# Finding the biaxial strain in the (0001) plane at which Hf2TiN3 (P-3m1) reaches a given mean nearest-neighbour distance

For Hf2TiN3 (P-3m1), the biaxial strain in the (0001) plane is sought at which the mean nearest-neighbour distance comes to 2.245 Å within 0.002 Å. The runs use PBE in CP2K. Calculations are available only at the following settings: 0, +1.5, +3 and +4.5 %.

The run at 0 % comes first and gives 2.212 Å.
The result is too low, and because stretching a crystal usually moves its atoms apart, the next setting is +1.5 %. It yields 2.227 Å.
Drawing a straight line through the last two results puts the target near +3.3 %. At +3 %, the nearest setting, the value is 2.241 Å.
Still short of the target, the next run goes further, to +4.5 %, and yields 2.252 Å.
The search ends without a setting that meets the target. The settings +3 % and +4.5 % are adjacent, and their results enclose 2.245 Å, yet both lie outside the tolerance. Of the two, +3 % comes closest with 2.241 Å. Interpolating linearly gives about +3.5 %.